Finding the shear strain between [001] and [010] that gives ScTaV2Re2 (Imm2) a target mean nearest-neighbour distance

Calculations with PBEsol in VASP 6.6.1 are used to find out at which shear strain between [001] and [010] the mean nearest-neighbour distance of ScTaV2Re2 (Imm2) equals 2.682 Å, to within 0.001 Å. Only the settings 0, +1.12, +2.25 and +3.38 % can be computed.

The starting point is +3.38 %, and the result there is 2.673 Å. Because the first run was made at an extreme setting and came out too low, every remaining choice lies on one side of it. The workflow therefore moves to +2.25 %, and this run returns 2.682 Å. The search is complete after two runs, because this value is within the tolerance.